The task is to find the pressure at which FeS2 (Pa-3) has a density of 5.54 g/cm³. A deviation of 0.02 g/cm³ is allowed. Each run is a calculation with PBEsol, done in VASP. Only the following settings can be computed: 0, 5, 10, 15 and 20 GPa.

We start at 0 GPa. The result is 5.27 g/cm³. We have a value that is too low. It is known that pressure raises the density. This points to 10 GPa as the next setting. That run gives 5.53 g/cm³. The target of 5.54 g/cm³ is reached within the tolerance. The search ends after two runs.